# Matching a target maximum gap near the Fermi level within a set of point defects in crystals that contain nickel

The task is to identify, among 8 point defects in crystals that contain nickel, a crystal whose maximum gap near the Fermi level equals 0.36 eV within 0.03 eV. Calculations are performed with PBE in the unnamed code for one candidate at a time. Values of the distance to the site's neighbours from earlier calculations are available for all candidates and are listed below.

```
candidate    crystal structure                      defect  mean distance to neighbours (Å)
Rb2NiTe2                  Immm   P-doped, cell of 35 atoms                             2.22
Rb4Ni3Pd3S8                 C2  Cr-doped, cell of 36 atoms                             2.37
HfTiNi2Sn2              Pmn2_1  In-doped, cell of 24 atoms                             2.87
Sr2NiTeO6                 I4/m  La-doped, cell of 50 atoms                             2.62
ZrNiF6                   Fm-3m  Al-doped, cell of 32 atoms                             1.85
TiNiO3                     R-3  Al-doped, cell of 40 atoms                             1.96
Ti2MnNiO6                   R3  Cu-doped, cell of 40 atoms                             2.21
Ti2CoNiO6                   R3  Al-doped, cell of 40 atoms                             1.96
```

Since earlier results for point defects in crystals that contain nickel show a smaller maximum gap near the Fermi level mostly accompanying a larger distance to the site's neighbours, this relation serves as a guide in the search. The search starts with Cr-doped Rb4Ni3Pd3S8, whose maximum gap near the Fermi level is calculated to be 0.26 eV. Because the last result is too low, we move to P-doped Rb2NiTe2, whose distance to the site's neighbours of 2.22 Å is smaller. The calculation yields 0.27 eV. Since the result lies below the target, we turn to a crystal with a smaller distance to the site's neighbours, namely Cu-doped Ti2MnNiO6 at 2.21 Å. It gives 0.35 eV. That agrees with the target of 0.36 eV closely enough, so this is the crystal in question, and the search stops.